The task is to find, among 11 crystals that contain cadmium, a crystal whose maximum zone-centre phonon frequency without LO shift is 2029.46 cm⁻¹ to within 7.00 cm⁻¹. Each candidate is calculated in turn with PET-OMAD-S, using UPET. The following table shows the known mean atomic mass of all candidates.

```
candidate    structure  mean atomic mass (u)
Mg3Cd5Te8           Cm                 103.5
CdCN2             R-3m                  38.1
Zn2Cd3Se2S3         Cm                  72.2
CdPb2SeS2        P-3m1                 111.7
Zn3CdTeS3         P3m1                  66.5
Zn2Cd2Te3S          Cm                  96.3
RbCd2AsS         I-4m2                  83.5
Cd2Pb6Se5S3         Pm                 122.4
MgCdSe2            R3m                  73.7
Al2CdSe4           I-4                  68.9
Cd5TeSe4         I-4m2                 100.6
```

Among crystals that contain cadmium, earlier results show that the maximum zone-centre phonon frequency without LO shift is mostly lower when the mean atomic mass is higher, which gives us a sensible order in which to test the candidates.

The first candidate is Al2CdSe4, and the calculation gives 367.35 cm⁻¹. Too low. A crystal with a lower mean atomic mass should bring us closer, so we try CdCN2 with 38.1 u, which gives 2031.06 cm⁻¹. This is the crystal we wanted, found after two runs.